Screening crystals that contain aluminium for a target Debye temperature

The goal is a Debye temperature of 788.41 K, with a tolerance of 20.00 K. We go through 10 crystals that contain aluminium one at a time and calculate the Debye temperature with PET-OMAD-S in UPET 0.3.1.

For all candidates, the mean atomic mass is available beforehand, as listed below.

```
candidate,structure,mean atomic mass (u)
GaAl3N4,Pm,26
Al3GaIr4,Im-3m,115
Nb3Al5,Pmmm,52
AlNiCu,Imm2,50
Al2GaIn3As6,P3m1,76
Sc2AlGaN4,C2/m,30
Li2AlPd,F-43m,37
Al4Sb3As,P3m1,69
Al4Co3Ru,Im-3m,48
Sc2Al3Ga,R-3m,40
```

The search draws on earlier results for crystals that contain aluminium, which show that a higher mean atomic mass mostly comes with a lower Debye temperature. A calculation on Sc2Al3Ga opens the search and returns 506.38 K. To bring the result up toward the target, we choose a lower mean atomic mass: GaAl3N4 with 26 u, giving 785.27 K. This crystal matches the target of 788.41 K, so no further candidate is needed.